# Matching a set ionisation energy within a group of films with (110) faces that contain iodine

There are 12 films with (110) faces that contain iodine to choose from. We look for one with an ionisation energy of 5.053 eV, within 0.040 eV. The ionisation energy is calculated with PBEsol in VASP, one candidate at a time.

Previous calculations provide the mean nearest-neighbour distance for all candidates. They are listed in the following table.

| candidate | crystal structure | film | mean nearest-neighbour distance (Å) |
|---|---|---|---|
| Cs2SnI4Br2(110) | Imm2 | 6.6 Å | 2.9711 |
| CsTlICl(110) | P4mm | 3.4 Å | 3.1037 |
| CsK2I3(110) | – | 10 Å, K at the surface | 3.7150 |
| Li3Cu2I5(110) | – | 10 Å, Cu at the surface | 2.7113 |
| Li3ICl2(110) | I4/mmm | 5.5 Å | 2.4932 |
| PtI2(110) | P2_1/c | 10.3 Å | 2.5884 |
| Rb3I2Br(110) | P4/mmm | 6.0 Å | 3.5535 |
| Rb2Tl3I5(110) | – | 15 Å, Rb at the surface | 3.5766 |
| Ag3IBr2(110) | I4/mmm | 5.8 Å | 2.7676 |
| AgI(110) | rock salt | 6.3 Å | 2.9223 |
| CsI(110) | – | 10 Å, Cs at the surface | 3.8565 |
| TlI(110) | – | 15 Å, Tl at the surface | 3.4960 |

We know something about films with (110) faces that contain iodine from earlier results. When their mean nearest-neighbour distance rises, their ionisation energy mostly falls. So a candidate with a larger mean nearest-neighbour distance likely has a lower ionisation energy.

First comes Cs2SnI4Br2(110). The calculated ionisation energy is 5.716 eV.

We are above the target. Next is Rb3I2Br(110), with a larger mean nearest-neighbour distance of 3.5535 Å. Its result is 5.140 eV.

The last two results give a linear estimate. The target should lie at a mean nearest-neighbour distance of about 3.6415 Å. Among those left, Rb2Tl3I5(110) is closest at 3.5766 Å. It yields 4.726 eV.

The search ends here without a match. Based on the results so far and the rule that guided the search, the wanted crystal should have a mean nearest-neighbour distance between 3.5535 Å and 3.5766 Å. None of the untried candidates has a mean nearest-neighbour distance in that range. The closest result was that of Rb3I2Br(110), with 5.140 eV. The search took three runs in total.